The question is which of 11 crystals that contain sulfur reaches a volume per atom of 21.5 Å³ within 0.4 Å³. Calculations with PW91 in SIESTA address one candidate at a time.

For each candidate the mean atomic mass is known in advance:

```
candidate    structure  mean atomic mass (u)
MgZn4SeS4          R3m                  49.3
CdHgS2            P3m1                  94.3
BaPb3S2O10          Cm                  61.4
Hg2SeS            R-3m                 128.1
Sn6Se5S           C2/m                  94.9
ZnCuH4S2O10        P-1                  19.8
MgHg4SeS4          R3m                 103.4
MgCd3Se2S2          Cm                  72.9
La4Se3S2O2        Amm2                  80.8
CdHg4S5          I-4m2                 107.5
YS           rock salt                  60.5
```

Among crystals that contain sulfur, a higher mean atomic mass mostly goes with a larger volume per atom, according to earlier results. The search uses this.

First candidate: MgHg4SeS4. Its volume per atom is 26.9 Å³.

Above target. MgCd3Se2S2, whose mean atomic mass is lower at 72.9 u, gives 27.2 Å³.

The value for MgCd3Se2S2 departs from the target, against expectation from mean atomic mass. Other factors matter. The search continues. A candidate with a lower mean atomic mass should bring the value down. The next one is MgZn4SeS4, whose mean atomic mass is 49.3 u, and it gives 21.8 Å³.

This is the crystal that was sought. The search ends.